Which of 10 crystals of the NiAs type has a longitudinal speed of sound of 3.616 km/s, within 0.100 km/s? We calculate the longitudinal speed of sound one candidate at a time with LDA in SIESTA 5.4.2. Earlier calculations give the mean nearest-neighbour distance of each candidate, listed below.

| candidate | mean nearest-neighbour distance (Å) |
|---|---|
| GeSe | 2.8124 |
| NbS | 2.4913 |
| AuSn | 2.8047 |
| HfN | 2.2351 |
| SnS | 2.8762 |
| InTe | 3.0866 |
| WN | 2.1676 |
| SnSe | 2.9960 |
| PdTe | 2.7784 |
| CdSe | 2.8151 |

For crystals of the NiAs type, earlier calculations suggest that the mean nearest-neighbour distance and the longitudinal speed of sound tend to move in opposite directions: a larger mean nearest-neighbour distance mostly means a lower longitudinal speed of sound. That guides which candidate to try. First up is CdSe, with a longitudinal speed of sound of 3.802 km/s. The result is too high, so the next mean nearest-neighbour distance should be larger. SnS has 2.8762 Å. It gives 4.100 km/s. With SnS, the result went the wrong way despite the rule of thumb. The mean nearest-neighbour distance is not the whole story, but we continue. Being too high, this points towards a larger mean nearest-neighbour distance. The candidate SnSe, with a mean nearest-neighbour distance of 2.9960 Å, gives 3.643 km/s. This crystal meets the requirement, which finishes the search after three runs.